A target density among crystals of two elements

Among 12 crystals of two elements, the aim is one with a density of 6.2 g/cm³, give or take 0.4 g/cm³. The density is calculated with BLYP+D4 in VASP 6.6.1 for one candidate after another.

The table below lists the mean atomic mass of each candidate, known beforehand.

```
candidate           mean atomic mass (u)
HfN (rock salt)                       96
WC (WC type)                          98
MgO2 (Pa-3)                           19
NdTe (zinc blende)                   136
AlN (rock salt)                       20
PbS (Cmcm)                           120
HfO2 (P2_1/c)                         70
BAs (P4/mmm)                          43
CoO (rock salt)                       37
PtSe2 (CdI2 type)                    118
NaCl (rock salt)                      29
SnO (P4/nmm)                          67
```

Among crystals of two elements, a higher mean atomic mass has mostly gone together with a higher density in earlier results, and that pattern guides the search.

A calculation for AlN opens the search and yields 4.2 g/cm³.

To bring the value up, a crystal with a higher mean atomic mass is chosen: BAs, at 43 u. It gives 5.5 g/cm³.

A straight line through the last two results puts the target at a mean atomic mass of about 55 u. Of the candidates left, SnO comes nearest (67 u), and it gives 6.1 g/cm³.

This crystal fits, and the search ends here.